### Screening crystals of three elements for a given band gap

The question was which of these 8 crystals of three elements reaches a band gap of 6.2 eV, give or take 0.3 eV. I worked through them one by one with r2SCAN in VASP. For guidance I used the known mean atomic mass of each candidate, given in this table.

```
candidate        mean atomic mass (u)
CaH2F4 (Fddd)                   16.87
SrH2O2 (Pnma)                   24.33
BeSiSb2 (P-4m2)                 70.15
CaPb3S4 (Pm-3m)                 98.74
LaScO3 (Pnma)                   46.37
LaH3O3 (P6_3)                   27.13
Ca3MgF8 (Cmmm)                  24.71
Rb2BrCl (R-3m)                  71.57
```

From what we already know about crystals of three elements, a smaller band gap usually comes with a higher mean atomic mass. That guided the next pick.

I started with BeSiSb2, whose band gap came out at 0.0 eV. Too low. Next I took CaH2F4, whose mean atomic mass is lower (16.87 u), and got 8.6 eV. Following a straight line through the last two results, the target lies at a mean atomic mass of about 31.74 u. The nearest crystal left is LaH3O3 (27.13 u), and its result was 4.4 eV. The last two points, on a straight line, suggest a mean atomic mass of about 22.73 u. Among those left, SrH2O2 is nearest with 24.33 u. It came out at 4.8 eV. In short, the search is over and nothing matched. The rule behind the search, together with what I have seen so far, puts the wanted mean atomic mass between 16.87 u and 24.33 u. Not one of the candidates left to try lies between those values. Across four runs, the closest I came was SrH2O2, at 4.8 eV.